Here is our question. Which of 9 crystals of three elements has a mean nearest-neighbour distance of 2.3646 Å, within 0.0300 Å? We calculate the mean nearest-neighbour distance for one candidate at a time, using PBEsol in Quantum ESPRESSO. The mean atomic mass does not need to be calculated. The table below gives it for every candidate.

\begin{tabular}{lrr}
\hline
candidate & structure & mean atomic mass (u) \\
\hline
PtIrSi & half-Heusler & 138 \\
SrSnO3 & Pnma & 51 \\
YPt2Sn & Heusler & 149 \\
MgHgSe2 & R3m & 96 \\
Zr4AlN3 & P6\_3/mmc & 54 \\
Sc3AlN4 & C2/m & 27 \\
HfNiSi & half-Heusler & 88 \\
CdPbSe2 & Pmn2\_1 & 119 \\
MnFeCo & I4mm & 57 \\
\hline
\end{tabular}

Earlier results for crystals of three elements show a trend. Those with a higher mean atomic mass mostly have a larger mean nearest-neighbour distance. We use this to guide our choice.

The search starts at YPt2Sn. There the mean nearest-neighbour distance is 2.9107 Å.

The value lies above the target. The next candidate should have a lower mean atomic mass. MnFeCo has 57 u, and it gives 2.4163 Å.

By a straight line through the last two points, the target lies near 47 u in mean atomic mass. SrSnO3 (51 u) is nearest and gives 2.1521 Å.

The value lies below the target. The next candidate should have a higher mean atomic mass. Zr4AlN3 has 54 u, and it gives 2.3443 Å.

This is the crystal we were looking for. The search stops here.